# Finding the biaxial strain in the (100) plane that gives Sb2Se3 (Pnma) a chosen density

The task is to find the biaxial strain in the (100) plane at which Sb2Se3 (Pnma) has a density of 5.705 g/cm³, within 0.009 g/cm³. The calculations are carried out with PET-MAD-S 1.6+D3(BJ) in UPET. Calculations can only be run at the following settings: -1.5, -0.75, 0, +0.75 and +1.5 %.

The first calculation is made at -1.5 % and gives 5.802 g/cm³. At this stage the value is too high. We know that stretching a crystal usually lowers its density, so we move to -0.75 % and obtain 5.767 g/cm³. A straight line through the last two runs reaches the target at about +0.58 %. The nearest available setting is +0.75 %, which gives 5.684 g/cm³. The results at -0.75 % and +0.75 % bracket the target. A run at 0 %, in between, gives 5.727 g/cm³. Although 5.705 g/cm³ falls between the results for 0 % and +0.75 %, neither is close enough, and there is no setting between them to try. We therefore report +0.75 %, at 5.684 g/cm³, as the closest. Interpolating linearly between the two suggests the target would be reached at about +0.38 %.